To find the strain along [010] under uniaxial stress at which the uniaxial stress of AlGaIn2As2N2 (P2) is -0.85 GPa, within 0.09 GPa, I ran a series of calculations with PBE in VASP. The settings open to us are -1.6, -0.8, +0.8 and +1.6 %, and no other values can be run.

At +0.8 %, the first calculation came out at 0.43 GPa. Since the value was too high and more stretching needs more tensile stress, the sensible next step was -0.8 %. It gave -0.42 GPa.

On a straight line through the previous two points the target falls at about -1.61 %. Taking the nearest setting, -1.6 %, gave -0.85 GPa. Since this lies within the tolerance, the search was complete after three runs.